A minimum direct gap of 4.71 eV, to within 0.10 eV, is sought among 15 crystals of space group P3m1. Each candidate in turn is calculated with PBE in CP2K. Previous calculations give the mean nearest-neighbour distance for each of the candidates. These values are set out in the table that follows.

```
candidate	mean nearest-neighbour distance (Å)
CdHgS2	2.59
Sn2PbC3	2.23
Sc3BN4	1.90
Ga3AsP2	2.40
Si2GeC3	1.82
AlB5N6	1.58
Al3Sb2P	2.54
ZnSn2SeS2	2.58
ZnCdSe2	2.56
LiYSeO	2.19
CdPb2SeS2	2.91
Al2SbAs	2.55
Zn2Cd2SeS3	2.45
Zn5PbS6	2.40
Zn3Pb5SeS7	2.60
```

Among crystals of space group P3m1, a larger mean nearest-neighbour distance has mostly gone with a smaller minimum direct gap in earlier results, and the choice of candidates is guided by this. First, Al3Sb2P is calculated, giving a minimum direct gap of 0.24 eV. The value is too low. A crystal with a smaller mean nearest-neighbour distance is taken next, AlB5N6 (1.58 Å), and gives 4.75 eV. This crystal matches the target within the tolerance and is the one sought.